Calculations in VASP with rev-vdW-DF2 are used here. They should find the strain along [100] under uniaxial stress at which W2Mo2Te7S (Pm) reaches a uniaxial stress of 1.17 GPa, within 0.30 GPa. Only a limited set of settings is available. It consists of -2, -1, +1 and +2 %.

First try: -1 %. This gives -1.32 GPa. Our value is too low. Because more stretching needs more tensile stress, the search moves toward +2 %. That run gives 2.40 GPa. The linear estimate from the last two runs is +1.0 %. Nearest to that is +1 %, which gives 1.23 GPa. That is close enough to 1.17 GPa. The search stops after three runs.